**Search over the biaxial strain in the (001) plane for a desired minimum direct gap of AlInAg2Te4 (I-4)**

We want to find the biaxial strain in the (001) plane at which AlInAg2Te4 (I-4) has a minimum direct gap of 1.10 eV, allowing a tolerance of 0.01 eV. The calculations use r2SCAN in GPAW. The calculations are restricted to the following settings: -1.6, -0.8, 0, +0.8 and +1.6 %.

We begin at +0.8 %, which yields 1.03 eV.
This is too low, and a single run does not show which way to go. A second run at +1.6 % gives 1.02 eV.
That moved away from the target. We therefore go to the other side, to -0.8 %, and obtain 1.08 eV.
Based on a linear estimate through the last two runs, the target should lie at about -1.60 %. At -1.6 %, the nearest available setting, the result is 1.10 eV.
This is within the tolerance, and the search ends with four runs in total.